Task: among 12 crystals that contain palladium, identify one whose transverse speed of sound is 1.386 km/s to within 0.040 km/s. The transverse speed of sound is obtained with PET-OMat-S calculations in UPET, one crystal at a time.

The mean atomic mass, already known for each candidate, is listed below.

| candidate | mean atomic mass (u) |
|---|---|
| V2NiPdSi2 (R3m) | 53.86 |
| ZrInAuPd (P4mm) | 127.36 |
| HgPdPb4 (I422) | 189.30 |
| YPd4B (P6/mmm) | 87.57 |
| NiPd3SiGe3 (Pm) | 77.99 |
| Co2Ni2PdSi10 (Imm2) | 41.50 |
| Mn2NiPd (I4/mmm) | 68.75 |
| AuPd3 (Cu3Au type) | 129.06 |
| Pd3Pt (Cu3Au type) | 128.59 |
| CoPdPt (Imm2) | 120.14 |
| Ni2Pd2SiGe3 (Pm) | 72.03 |
| HfPdTe4 (P-3m1) | 132.55 |

Among crystals that contain palladium, a higher mean atomic mass has mostly gone with a lower transverse speed of sound in earlier results, and we use this to choose. Candidate 1 is HfPdTe4, with a transverse speed of sound of 1.300 km/s. The result is too low, so a crystal with a lower mean atomic mass comes next: ZrInAuPd, with a mean atomic mass of 127.36 u. It gives 1.409 km/s. That is close enough to the target, so this crystal is the answer.